## A target shear modulus among crystals that contain aluminium

We have 11 crystals that contain aluminium and want the one whose shear modulus is 46 GPa, within 4 GPa. Each candidate gets its own PET-OMat-S calculation in UPET, one after another.

Here is the formation energy for each candidate, taken from earlier calculations:

```
candidate            formation energy (eV/atom)
AlAuIr3B7 (Pm)                             0.07
Al5Ni4Pt (P4/mmm)                         −0.71
Al4Cu4PdSn (Cm)                           −0.27
AlNi4Ge3 (Im-3m)                          −0.20
Y2Al4GaInN8 (C2/m)                        −0.88
LaAl2 (cubic Laves)                       −0.51
YScAl4N6 (Cm)                             −1.50
Al2GaIn2P5 (Imm2)                         −0.42
AlIn7Sb5As3 (P3m1)                        −0.14
Al3In5Sb6P2 (Pm)                          −0.15
Al4GaB7N12 (P3m1)                         −0.91
```

So, going by earlier results for crystals that contain aluminium, a higher formation energy mostly means a lower shear modulus, and that is how the candidate is chosen.

Beginning with Al3In5Sb6P2, we get a shear modulus of 24 GPa.

The value is too low. The next choice is therefore Al4Cu4PdSn, which has a lower formation energy of −0.27 eV/atom, and its result is 49 GPa.

That matches the target of 46 GPa, so this is the crystal the search was after.